For Al2In2PN3 (Pmm2), the biaxial strain in the (001) plane giving a mean nearest-neighbour distance of 2.055 Å, within 0.001 Å, was sought. The runs used PBEsol in VASP. Runs were available for 0, +0.75, +1.5 and +2.25 %, and only for these.

At 0 %, the starting point, the result was 2.046 Å. The result up to this point was too low, and stretching a crystal usually moves its atoms apart. The search accordingly moved to +0.75 %, where the value was 2.051 Å.

The straight line through the last two points crossed the target at about +1.35 %. At +1.5 %, the nearest setting, the result was 2.055 Å. This lay close enough to 2.055 Å, and the search was ended after three runs.